We look for a crystal with an effective electron mass of 0.146 mₑ, within 0.030 mₑ. There are 9 crystals of space group R3m that contain nitrogen to choose from. Each candidate is calculated on its own, with PBEsol in Quantum ESPRESSO.

Earlier calculations give the band gap of each candidate. The table lists them.

| candidate | band gap (eV) |
|---|---|
| Y2ScGaN4 | 0.502 |
| SrPbNF | 1.520 |
| BaSrIN | 1.497 |
| MgSiN2 | 1.575 |
| YScN2 | 2.144 |
| HfSiGe4N8 | 1.908 |
| Si2GeN4 | 2.547 |
| ScAl2B2N5 | 2.341 |
| Hf2GeN4 | 0.355 |

Among crystals of space group R3m that contain nitrogen, the effective electron mass is mostly larger where the band gap is larger. This is known from earlier results. We choose candidates with it in mind.

Candidate 1 is ScAl2B2N5. We get an effective electron mass of 2.044 mₑ. The result is too high. Next comes a crystal with a smaller band gap. We take Y2ScGaN4 (0.502 eV) and get 0.290 mₑ. This is too high. So we pick a crystal with a smaller band gap: Hf2GeN4, with 0.355 eV. It gives 0.162 mₑ. This value is close enough to 0.146 mₑ. We have found our crystal.